# A screen of crystals of space group C2 that contain phosphorus for a target Young's modulus

Among 14 crystals of space group C2 that contain phosphorus, we look for one with a Young's modulus of 263.2 GPa, within 8.0 GPa, calculating the Young's modulus with PET-OMAD-S in UPET for one candidate at a time.

Each candidate's formation energy is already available from earlier calculations, and we list these values here.

| candidate | formation energy (eV/atom) |
|---|---|
| TaNbP2 | -1.07 |
| Ta4As3P | -0.70 |
| Ta3NbP4 | -1.05 |
| AlIn4As3P2 | -0.25 |
| Cd2AsP3 | -0.08 |
| Zn4SiSn3P8 | -0.21 |
| Cd2As3P | -0.05 |
| Ta3Nb3P4N2 | -0.90 |
| Cd2Sn2AsP3 | -0.09 |
| Cd2SiGeAs2P2 | -0.11 |
| Al2Ga4As3P3 | -0.40 |
| TaNb2P3 | -1.08 |
| Al2In2SbAs2P | -0.26 |
| Al2Ga4AsP2N3 | -0.48 |

Among crystals of space group C2 that contain phosphorus, a higher formation energy has mostly gone together with a lower Young's modulus in earlier results. This trend guides which candidate we try next.

For Cd2As3P, the first candidate, we obtain 53.9 GPa. This is too low, so we turn to a crystal with a lower formation energy: Ta3NbP4, whose formation energy is -1.05 eV/atom. It gives 267.6 GPa. This is close enough to 263.2 GPa to satisfy the tolerance, and we take this crystal as the result.